**Pressure as a means to set the Fermi velocity of NbN (rock salt)**

optB88-vdW calculations with SIESTA 5.4.2 locate the pressure giving NbN (rock salt) a Fermi velocity of 8.44 ×10⁵ m/s (tolerance 0.02 ×10⁵ m/s). Calculations are available only at 0, 2.5, 5, 7.5 and 10 GPa.

Starting at 0 GPa gives 8.34 ×10⁵ m/s.

The opening run at an extreme setting came out too low, which leaves settings on one side only. At 2.5 GPa, the value is 8.43 ×10⁵ m/s.

This is within tolerance, and the search ends.